At which strain along [010] under uniaxial stress does the mean nearest-neighbour distance of GeSn3O8 (P2) reach 1.957 Å? A deviation of 0.001 Å is allowed. The runs use rigid-ion Morse in LAMMPS. The settings at which a calculation may be performed are restricted to -1, 0, +1 and +2 %.

The first result is 1.954 Å. It comes from the run at 0 %. So far the result was too low. It is known that stretching a crystal usually moves its atoms apart. That pointed to +2 % as the next setting. The run gave 1.960 Å. A straight line through the last two runs reaches the target at about +1.0 %. The nearest available setting is +1 %. It gives 1.957 Å. This is within the tolerance. The search ends here.